The goal is a crystal with a density of 6.69 g/cm³, within 0.09 g/cm³, from a pool of 9 crystals that contain cadmium. Calculations with PBEsol, run in GPAW, check the candidates one by one.

For each candidate, the table below gives its mean atomic mass, which is known beforehand.

| candidate | structure | mean atomic mass (u) |
|---|---|---|
| Ba2CdTeS6 | I4/m | 71 |
| CdPb2Te3 | C2 | 152 |
| Zn2Cd2TeSe2S | P3 | 84 |
| CdSiSb2 | P4/mmm | 96 |
| CdHgTeS | Pmm2 | 118 |
| Al2Ga2CdHgTe8 | C2 | 109 |
| MgCdTe2 | P-4m2 | 98 |
| CdSnTe2 | P4/mmm | 122 |
| CdHgS2 | R3m | 94 |

Among crystals that contain cadmium, a higher mean atomic mass has mostly gone with a higher density in earlier results, and the search uses this to pick candidates. We begin with Zn2Cd2TeSe2S. Its density comes out as 5.48 g/cm³. That is too low, so the next candidate should have a higher mean atomic mass: Al2Ga2CdHgTe8, at 109 u. It gives 5.75 g/cm³. The value is below the target, so the next choice is CdSnTe2, with a higher mean atomic mass of 122 u, and it gives 7.04 g/cm³. The last two results, taken along a straight line, suggest a mean atomic mass of about 118 u. Among the remaining candidates, CdHgTeS with 118 u lies closest. Its result is 6.67 g/cm³. That is close enough to the target to end the search, after four runs, with this crystal.